The question is which of 14 crystals that contain germanium has a formation energy of -0.92 eV/atom, within 0.07 eV/atom. The formation energy is calculated with PBEsol in SIESTA, one candidate at a time. Values of the volume per atom from earlier calculations are available for all candidates and are given in the table.

```
candidate    structure  volume per atom (Å³)
RuWGe2         Heusler                14.437
Ni3PtGe4          Cmmm                13.556
ZnGeO3            Pnma                 9.507
Cd3Ni4Ge3         P2/m                15.147
GeSnO4            Cmmm                10.998
LaGe              Pnma                26.160
Zn2CuGeO4          R3m                12.057
ZrTiSiGe          Pmm2                16.823
LaFe2Ge2        I4/mmm                16.770
SiGe4Sn8Pb3       P3m1                32.270
Ti3GeC2       P6_3/mmc                12.105
SrAuGe3           I4mm                21.702
GeSb2Te4          R-3m                29.506
Si3Ge4Sn8Pb       P3m1                29.487
```

The choice was guided by earlier results for crystals that contain germanium, in which a larger volume per atom usually accompanied a higher formation energy.

The first candidate is RuWGe2, whose formation energy comes out as 0.18 eV/atom. Since the value exceeds the target, the next candidate is ZnGeO3, whose volume per atom is smaller at 9.507 Å³. Its result is -1.55 eV/atom. Drawing a straight line through the last two points suggests a volume per atom of roughly 11.302 Å³, and GeSnO4, at 10.998 Å³, is the closest candidate left. Its value is -1.73 eV/atom. For GeSnO4, the value went in the opposite direction to that expected, so the volume per atom alone does not determine the outcome. As the value is below the target, Ni3PtGe4 is chosen next for its larger volume per atom of 13.556 Å³, and it gives -0.09 eV/atom. The straight line connecting the two most recent results reaches the target at a volume per atom of about 12.261 Å³, so Ti3GeC2, with 12.105 Å³, is calculated next. It gives -0.98 eV/atom. This crystal is therefore the one that was sought, and the search ended there.